We search for the pressure that brings the lattice parameter b of AlGa2P3 (Cm) to 3.8053 Å ± 0.0030 Å. All runs use PBEsol+D3 in GPAW 26.7.0. Only the settings 0, 1, 2, 3 and 4 GPa can be used.

The first run, at 0 GPa, gives 3.8464 Å. So far the value is too high. We know that pressure usually shortens the lattice parameters. The search therefore moves to 1 GPa and obtains 3.8321 Å. A straight line through the last two runs reaches the target at about 2.9 GPa. The nearest available setting is 3 GPa. It gives 3.8053 Å. This lies within the tolerance. The search stops here, after three runs.